This report tracks a search for the biaxial strain in the (11-20) plane that brings the density of VGa3O7 (R3m) to 4.41 g/cm³ within 0.01 g/cm³, using PET-OMat-S in UPET. At present, runs can be done only at -1, 0, +1 and +2 %.

The first result, at 0 %, is 4.50 g/cm³.

The value so far is too high. Since stretching a crystal usually lowers its density, the next run used +2 %, which gave 4.41 g/cm³.

This is within tolerance of the target, so the search ends.